## The mean nearest-neighbour distance of crystals of two elements and the search for a match

This search runs through 9 crystals of two elements, one calculation at a time, until one has a mean nearest-neighbour distance of 2.68 Å, within 0.01 Å. All calculations use PBEsol in VASP. The mean atomic mass of every candidate is already known and is listed in the table below.

```
candidate     structure  mean atomic mass (u)
NbCu               R-3m                  78.2
Cd2C       antifluorite                  78.9
CuPt                 C2                 129.3
Co3Ag2             R-3m                  78.5
CoMo               Pmma                  77.4
RuSi           P6_3/mmc                  64.6
In2S3              C2/m                  65.2
ZrAs                R3m                  83.1
TaP4               C2/c                  61.0
```

Earlier results for crystals of two elements show that those with a higher mean atomic mass mostly have a larger mean nearest-neighbour distance as well. This trend guides the choice among the candidates.

1. The calculation for Co3Ag2, the first candidate, gives 2.50 Å.
2. Too low, so we move to a higher mean atomic mass. The choice is Cd2C, whose mean atomic mass is 78.9 u, and its result is 2.51 Å.
3. Since the value falls short, the search moves to ZrAs, whose mean atomic mass of 83.1 u is higher. It gives 2.68 Å.

That result lies within the tolerance, which makes this crystal the one being sought. The search ends after three runs.